So here's the problem: for SrZr2PbO6 (I-42m), what biaxial strain in the (001) plane gives a volume per atom of 13.534 Å³, to within 0.060 Å³? We'll work it out with PBEsol calculations in the unnamed code. The set of possible runs is limited to -3, -1.5, 0, +1.5 and +3 %.

Our first setting is 0 %, and it gives 13.812 Å³. The value so far is too high. We know that stretching a crystal usually gives it more volume, so the next setting should lie on the side that corrects this. That points to -3 %, which gives 13.259 Å³. Using a straight line through the two latest runs, we'd expect the target at about -1.5 %. We run the nearest setting, -1.5 %, and get 13.530 Å³. Since this is within the tolerance of the target value, there is no need for another run.